# Search among crystals that contain aluminium for a target effective electron mass

Which of 11 crystals that contain aluminium has an effective electron mass of 0.33 mₑ, within 0.01 mₑ, is determined with LDA in Quantum ESPRESSO 7.5, the effective electron mass being calculated for one candidate at a time. The table below lists the band gap of the candidates as known from earlier calculations.

```
candidate           band gap (eV)
ScAlIn2N4 (Cmmm)            1.170
AlF3 (ReO3 type)            7.560
Al3InP4 (R3m)               1.018
AlGa2Cu3O6 (C2/m)           1.501
Al2Cd3SiO8 (Cm)             1.064
Mg2Sc2AlGaO8 (Pm)           3.831
Y3Al5N8 (Cmm2)              1.056
AlGaO3 (R3c)                4.163
Sc2AlInN4 (Pmm2)            1.147
ScZnAlO4 (R3m)              3.336
Al2InSb2As (I-4m2)          0.335
```

For crystals that contain aluminium, a larger band gap has mostly been found together with a larger effective electron mass. The next candidate is chosen on this basis.

As the first candidate, ScZnAlO4 is calculated, and its effective electron mass comes out as 0.42 mₑ. Since the target has been exceeded, AlGa2Cu3O6 is chosen for its smaller band gap of 1.501 eV, and it gives 0.57 mₑ. Against the rule of thumb, the result for AlGa2Cu3O6 lies further from the target, so other factors besides the band gap must play a role. The search continues. Since the target has been exceeded, Al3InP4 is chosen for its smaller band gap of 1.018 eV, and it gives 0.33 mₑ. The target value of 0.33 mₑ is reached with this crystal, after three runs in total.